### Finding a crystal of a chosen volume per atom among crystals of two elements

Sought: which of 9 crystals of two elements has a volume per atom of 17.148 Å³, within 0.200 Å³. The volume per atom is calculated with EAM in LAMMPS, one candidate at a time.

Listed below is the mean atomic mass of each candidate, known beforehand.

```json
[
  {"candidate": "Ta2W", "structure": "Fmmm", "mean atomic mass (u)": 182},
  {"candidate": "Ni3Pd", "structure": "P-3m1", "mean atomic mass (u)": 71},
  {"candidate": "CoAg", "structure": "P-3m1", "mean atomic mass (u)": 83},
  {"candidate": "AlNi", "structure": "P3m1", "mean atomic mass (u)": 43},
  {"candidate": "Al7Pt", "structure": "Cmmm", "mean atomic mass (u)": 48},
  {"candidate": "W2Mo5", "structure": "R-3m", "mean atomic mass (u)": 121},
  {"candidate": "AlPt3", "structure": "Cu3Au type", "mean atomic mass (u)": 153},
  {"candidate": "AgAu", "structure": "Pmma", "mean atomic mass (u)": 152},
  {"candidate": "CoPt", "structure": "NiAs type", "mean atomic mass (u)": 127}
]
```

Previous results for crystals of two elements indicate that a higher mean atomic mass mostly comes with a larger volume per atom. Candidates were chosen with this in mind.

The first candidate is AlPt3, with a volume per atom of 15.011 Å³. The result is too low, so a crystal with a higher mean atomic mass is taken next: Ta2W, with 182 u. It gives 17.162 Å³. This crystal matches the target, so the search is stopped. Total: two runs.